We want the volume per atom of ScP (rock salt) to equal 16.195 Å³, within 0.080 Å³. The setting we vary is the pressure. Each run is a PBEsol calculation in GPAW. Only the following settings can be chosen for a run: 0, 4, 8, 12 and 16 GPa.

First we try 0 GPa. We obtain 18.098 Å³.
The current value is too high. Here the physics helps, since pressure lowers the volume per atom. The next setting is therefore 8 GPa. It gives 16.921 Å³.
Draw a straight line through the last two runs. It reaches the target at about 12.9 GPa. The nearest available setting is 12 GPa, which gives 16.448 Å³.
From the last two runs, a linear estimate gives about 14.1 GPa. The nearest available setting is 16 GPa. It yields 16.026 Å³.
We are left with two neighbouring settings, 12 GPa and 16 GPa. Their results enclose the target, 16.195 Å³. Still, neither is close enough. The best we have is 16 GPa, which gives 16.026 Å³. A linear estimate puts the target at about 14.4 GPa.